### Finding the biaxial strain in the (0001) plane that gives AlCuO2 (P6_3/mmc) a target minimum direct gap

Task: find the biaxial strain in the (0001) plane at which the minimum direct gap of AlCuO2 (P6_3/mmc) reaches 3.14 eV, within 0.01 eV. Each run calculates the minimum direct gap with G0W0@PBE in VASP 6.6.1. Before these calculations, each structure was relaxed with PBEsol. Only the settings -1.2, 0, +1.2 and +2.4 % are available for runs.

A first run at 0 % yields 3.02 eV.

The result lies below the target, and a single run gives no direction. The run at +2.4 % gives 3.14 eV. This meets the target 3.14 eV within the tolerance. The search ends here, after two runs.